At which strain along [11-20] under uniaxial stress does the minimum direct gap of Mo2SeS3 (P3m1) reach 2.44 eV, within 0.01 eV? To answer this, we ran PBE0@PBE calculations in GPAW. The structures used here come from an earlier relaxation with PBE+D3(BJ). The available runs cover 0, +1.2, +2.4 and +3.6 %, and nothing in between or beyond.

The search begins at +2.4 %, with a result of 2.50 eV. The target is lower than that, but one point isn't enough to know which way to go. A run at 0 % gives 2.63 eV. Drawing a straight line through the last two results puts the target near +3.5 %. The nearest setting we can use is +3.6 %, with a result of 2.44 eV. This is close enough to the target of 2.44 eV, and the search ends after three runs.